# Finding the pressure that gives CeCu2Si2 (I4/mmm) the wanted density

At which pressure does the density of CeCu2Si2 (I4/mmm) reach 7.2 g/cm³, within 0.1 g/cm³? I ran PBEsol calculations in VASP to find out. Calculations were possible at 0, 4, 8 and 12 GPa, and at no other settings.

Run 1 at 0 GPa comes out at 6.8 g/cm³.
The value so far is too low. Since pressure raises the density, the next run goes to 4 GPa, which gives 7.0 g/cm³.
A linear estimate gives about 8.0 GPa. The closest available setting is 8 GPa, with 7.2 g/cm³.
This one is inside the tolerance, and the search ends with three runs.